# Finding the pressure that gives BaZnSe2 (P3m1) a chosen minimum direct gap

Our task is to find the pressure that brings the minimum direct gap of BaZnSe2 (P3m1) to 1.18 eV, within 0.01 eV. Each trial is a calculation with AM05, run in VASP 6.6.1. Only a fixed set of settings can be run: 0, 0.5, 1, 1.5 and 2 GPa.

We start at 0 GPa. The result is 1.07 eV. The opening run, at one extreme of the settings, fell short of the target. Because of this, only settings on one side are left. We try 0.5 GPa next and obtain 1.10 eV. A linear estimate from the last two runs puts the target at about 1.83 GPa. The closest setting we can use is 2 GPa, and it gives 1.18 eV. This meets the target of 1.18 eV within the tolerance. The search took three runs.